### Which of the crystals that contain aluminium has the wanted mean nearest-neighbour distance?

Task: among 12 crystals that contain aluminium, find one with a mean nearest-neighbour distance of 2.4329 Å, within 0.0200 Å. Each candidate is calculated separately with SevenNet-0+D3(BJ) in SevenNet 0.13.0.

The mean atomic mass of each candidate is already known and is listed below:

| candidate | structure | mean atomic mass (u) |
|---|---|---|
| Al2Ga2InP5 | Imm2 | 46.3 |
| ScAlGa2O6 | R3 | 30.7 |
| AlGa2InO6 | P-3m1 | 37.7 |
| Al2InN3 | Pm | 35.1 |
| Al2GaInS6 | R3 | 43.1 |
| Al2GaAsP2 | Imm2 | 43.4 |
| Al2AsP | R3m | 40.0 |
| BaAl2SnO6 | R32 | 40.6 |
| Al2Ga2Sb3As | Cm | 79.2 |
| Al2HgS4 | spinel | 54.7 |
| AlN | rock salt | 20.5 |
| Sc2AlN3 | I4/mmm | 26.5 |

Earlier results for crystals that contain aluminium show that those with a higher mean atomic mass mostly have a larger mean nearest-neighbour distance, and this guides the choice. We start with Al2AsP. Its mean nearest-neighbour distance comes out as 2.3792 Å. That is too low, so the next candidate should have a higher mean atomic mass: Al2GaAsP2, with 43.4 u. It gives 2.3735 Å. Moving to Al2GaAsP2 took the value away from the target. Since mean atomic mass does not tell the whole story, the search continues. Since the result is too low, we pick a crystal with a higher mean atomic mass, namely Al2Ga2InP5 (46.3 u), and get 2.3787 Å. With the value below the target, Al2HgS4 is chosen for its higher mean atomic mass of 54.7 u. It yields 2.4366 Å. Here the search ends, since this is the crystal we wanted.